Searching among crystals that contain iridium for a chosen net spin moment per atom

The question is which of 13 crystals that contain iridium has a net spin moment per atom of 1.078 μB, to within 0.050 μB. Candidates are calculated one after the other with PBE in GPAW. The starting point is the density of states near the Fermi level of each candidate, taken from earlier calculations. The table lists them.

| candidate | structure | DOS within 0.2 eV of the Fermi level (states/eV per atom) |
|---|---|---|
| Co3IrSi4 | Pm | 0.4 |
| Co2PdIrGe2 | P-6m2 | 0.9 |
| Ba2MgIrO6 | Fm-3m | 0.3 |
| FeNi2Ir | Pmm2 | 1.2 |
| Al3CoNiIr | P3m1 | 0.5 |
| Al3CoNiIr | P4mm | 0.4 |
| Co2NiIr | Pmm2 | 1.1 |
| Co4Ir | C2/m | 1.4 |
| CaMn5Ir2 | Amm2 | 1.1 |
| CoIrBi2O6 | P4mm | 0.7 |
| Co2NiIrGe2 | P-4m2 | 1.1 |
| Co2Ir | CdI2 type | 1.3 |
| Sr2CoIrO6 | I4/m | 0.5 |

In crystals that contain iridium, the net spin moment per atom has mostly increased with the density of states near the Fermi level in earlier results. The search relies on this tendency when choosing candidates.

The first candidate is Co4Ir. Its net spin moment per atom comes out as 1.386 μB.

Since the result is too high, a candidate with a lower density of states near the Fermi level is chosen. FeNi2Ir has a density of states near the Fermi level of 1.2 states/eV per atom and gives 1.059 μB.

It meets the target of 1.078 μB within the tolerance. The search ends after two runs.